The band gap as a criterion for choosing among sheets that contain tellurium

There are 8 sheets that contain tellurium to choose from. We look for one with a band gap of 1.0 eV, within 0.1 eV, calculating one candidate at a time with PBE+rVV10L in VASP. Earlier calculations give the mean nearest-neighbour distance of every candidate. These values are collected in the following table.

```json
[
  {"candidate": "BiSbTe2Se", "form": "single layer", "mean nearest-neighbour distance (Å)": 3.0268},
  {"candidate": "BiSbTe3", "form": "single layer", "mean nearest-neighbour distance (Å)": 3.0692},
  {"candidate": "InSbTe2Se", "form": "single layer", "mean nearest-neighbour distance (Å)": 2.9452},
  {"candidate": "ReTeS", "form": "2 layers", "mean nearest-neighbour distance (Å)": 2.5135},
  {"candidate": "Ta2SiTe2", "form": "single layer", "mean nearest-neighbour distance (Å)": 2.6513},
  {"candidate": "Bi2Te3", "form": "single layer", "mean nearest-neighbour distance (Å)": 3.1107},
  {"candidate": "WTe2", "form": "3 layers", "mean nearest-neighbour distance (Å)": 2.7331},
  {"candidate": "SnBiSbTe4", "form": "single layer", "mean nearest-neighbour distance (Å)": 3.0874}
]
```

Earlier results for sheets that contain tellurium show that those with a larger mean nearest-neighbour distance mostly have a larger band gap. This trend guides the choice of the next candidate.

A first calculation for SnBiSbTe4 gives a band gap of 0.7 eV.

The value lies below the target. A larger mean nearest-neighbour distance is called for, and Bi2Te3, at 3.1107 Å, gives 1.0 eV.

This meets the target of 1.0 eV within the tolerance. The crystal sought has been found after two runs.